At what share of Si replaced by Ge does the lattice parameter a of W2MoSi6 (C222) reach 4.761 Å, within 0.008 Å? We answer this with r2SCAN+D3(BJ)-ATM calculations in the unnamed code. We can carry out calculations at 0, 33.3, 50, 83.3 and 100 %, and at no other settings.

A first calculation at 100 % yields 4.786 Å. Starting from an extreme setting gave a value above the target. That leaves only the settings on one side, and 50 % comes next, at 4.672 Å. Linearly, the target should lie near 89 %. The closest setting available is 83.3 %, and it gives 4.745 Å. The search ends without a match. The results for 83.3 % and 100 %, which are neighbours, bracket 4.761 Å, yet both fall outside the tolerance. 83.3 % comes closest with 4.745 Å. Linear interpolation puts the target at about 90 %.